**Li2TaNbO6 (Amm2): solving for the biaxial strain in the (100) plane at a wanted mean nearest-neighbour distance**

The aim is the biaxial strain in the (100) plane at which Li2TaNbO6 (Amm2) has a mean nearest-neighbour distance of 1.924 Å (tolerance 0.001 Å). Runs were done with PBE in Quantum ESPRESSO. There are no runs outside 0, +1.5, +3 and +4.5 %, so intermediate settings cannot be checked.

First run, at 0 %: 1.907 Å. The last value is too low, and stretching a crystal usually moves its atoms apart. The next setting is therefore +3 %, with a result of 1.918 Å. Fitting a line through the last two results puts the target near +4.6 %. I ran the nearest setting, +4.5 %: 1.924 Å. That is within the tolerance of the target, so the search stops here after three runs.

All runs described above, in the order they were made:

\begin{tabular}{lr}
\hline
strain (\%) & mean nearest-neighbour distance (Å) \\
\hline
0 & 1.907 \\
3 & 1.918 \\
4.5 & 1.924 \\
\hline
\end{tabular}